**Screening crystals that contain aluminium for a prescribed volume per atom**

We search 15 crystals that contain aluminium for a volume per atom of 11.05 Å³, allowing a tolerance of 0.60 Å³. Each candidate is treated individually with GPAW at the PBEsol level. Known values of mean atomic mass for the candidates are given below.

| candidate | structure | mean atomic mass (u) |
|---|---|---|
| Sc3AlIn2N6 | Cm | 39.63 |
| VAl2BiO6 | R3 | 40.99 |
| Al3B3SbP2N3 | P31m | 28.26 |
| Ti2Al3NiRu4 | P4mm | 63.97 |
| AlMoC | P31m | 44.98 |
| TaAl2Ni | I4/mmm | 73.40 |
| CrAl2B2 | Imm2 | 25.52 |
| NbAlCo2 | P4/mmm | 59.44 |
| AlTlBi2 | P4/mmm | 162.33 |
| AlCoCu | half-Heusler | 49.82 |
| Al2BiAs | P3m1 | 84.47 |
| Al3InAsP3 | Amm2 | 45.45 |
| Al5CoCu | Cm | 36.77 |
| AlGaInAs3 | Pm | 72.72 |
| AlGaSbAs | P3m1 | 73.35 |

The choice of the next candidate is informed by earlier results for crystals that contain aluminium, in which the volume per atom tends to be larger where the mean atomic mass is higher. We begin with Ti2Al3NiRu4, for which the volume per atom comes out as 13.41 Å³. With the result too high, AlCoCu is selected for its lower mean atomic mass (49.82 u). Its calculated value is 13.67 Å³. For AlCoCu, the value departed from the target against expectation, so the mean atomic mass alone does not determine the outcome. The search proceeds nonetheless. With the result too high, Al5CoCu is selected for its lower mean atomic mass (36.77 u). Its calculated value is 14.05 Å³. The result for Al5CoCu moved away from the target, contrary to the rule of thumb, indicating that the mean atomic mass is not the only factor. The search continues. With the result too high, CrAl2B2 is selected for its lower mean atomic mass (25.52 u). Its calculated value is 11.42 Å³. This identifies the crystal sought, and no further candidates need to be examined.